Our task is to find, among 13 films that contain sulfur, a crystal with an ionisation energy of 4.49 eV, within 0.09 eV. Each candidate gets its own r2SCAN calculation in the unnamed code.

Here is the band gap for each candidate, taken from earlier calculations.

```
candidate          crystal structure    film  band gap (eV)
Ag2SnSeS2(100)                Cmc2_1   6.1 Å            1.8
Cd5SeS4(11-20)                   R3m   6.3 Å            2.1
Sr2ZnCu2S2O2(100)             I4/mmm   6.0 Å            0.7
KBiS2(11-20)                    R-3m  10.4 Å            1.4
CaSO4(100)                      Cmcm   3.5 Å            5.9
KAgSb2S4(100)                     C2  10.2 Å            1.7
Na2In3AgS6(010)                 C2/m  11.3 Å            2.3
Zn5Te3S2(11-20)                  R3m   4.1 Å            3.1
CaCu2S2(11-20)                 P-3m1  11.5 Å            1.6
PbS(001)                   rock salt  11.9 Å            1.8
ZnCdSeS(11-20)                   R3m   8.0 Å            2.1
SrSO3(010)                    P2_1/m   7.9 Å            4.5
MgZnSeS(11-20)                  P3m1   6.0 Å            3.3
```

Earlier results for films that contain sulfur show that those with a larger band gap mostly have a higher ionisation energy. We use that to pick which candidate to try.

First up is MgZnSeS(11-20). It comes out at 6.33 eV. That lands too high. We choose KBiS2(11-20), which has a smaller band gap of 1.4 eV, and get 4.46 eV. Here we find it: this is the crystal we are after.